Exercise: at which biaxial strain in the (001) plane does the volume per atom of Si (diamond) reach 20.52 Å³, within 0.04 Å³? Calculations with PBEsol in ABINIT answer this. We may compute the crystal at -1, 0, +1 and +2 % and at no other setting.

The first run, at -1 %, gives 19.81 Å³. Because stretching a crystal usually gives it more volume, a result that is too low calls for 0 % next. It gives 20.06 Å³. Drawing a straight line through the last two points puts the target near +1.8 %. We run the nearest setting, +2 %, and get 20.53 Å³. The result meets the target 20.52 Å³ within the tolerance, so no further run is needed.

The complete sequence of runs is given in the table that follows.

| strain (%) | volume per atom (Å³) |
|---|---|
| -1 | 19.81 |
| 0 | 20.06 |
| 2 | 20.53 |